Runs with PBEsol in VASP 6.6.1 are used to find the strain along [010] under uniaxial stress at which TiSi2GeN4O2 (P1) has a uniaxial stress of 1.9 GPa, to within 0.4 GPa. Calculations are available only at the following settings: -2.4, -1.2, +1.2 and +2.4 %.

Starting at −2.4 %, the result is −3.8 GPa.
As the result to date is too low, and because more stretching needs more tensile stress, the search moves to −1.2 %. This gives −1.9 GPa.
A straight line through the last two runs reaches the target at about +1.2 %. The nearest available setting is +1.2 %, which gives 1.9 GPa.
This is within the tolerance, and the search ends after three runs.